The task is to find a crystal among 13 crystals of four elements whose mean nearest-neighbour distance is 1.9486 Å. A deviation of 0.0300 Å is allowed. We calculate one candidate after another with r2SCAN in VASP. The table below lists the candidates with their known mean atomic mass.

| candidate | mean atomic mass (u) |
|---|---|
| NaLiMg2F6 (Amm2) | 19.3 |
| Li2AlGaO4 (C2/m) | 21.8 |
| Nb6Si2CN3 (Amm2) | 55.6 |
| HfAl2PbO6 (R32) | 53.6 |
| MgZnCu2O4 (Pmmm) | 35.1 |
| Cs2AgAuBr6 (I4/mmm) | 105.0 |
| Y4Zn2CuIr (R-3m) | 92.8 |
| Al3Ga2In3P8 (Cm) | 50.8 |
| Li3LaBiP (P3m1) | 66.6 |
| Ba4Sn5PbO15 (P4/mmm) | 63.6 |
| CoCuAgSn (Pmmm) | 87.3 |
| NaVMnF6 (P4_2nm) | 27.0 |
| Pd5PtSi2Ge (Amm2) | 95.1 |

The choice is guided by earlier results for crystals of four elements. In those, the mean atomic mass and the mean nearest-neighbour distance mostly increase together. A higher mean atomic mass therefore points to a larger mean nearest-neighbour distance. We begin with Pd5PtSi2Ge, which gives 2.4572 Å. Too high. We move to a lower mean atomic mass and choose HfAl2PbO6 (53.6 u). The result is 1.9683 Å. This crystal meets the tolerance. The search ends after two runs.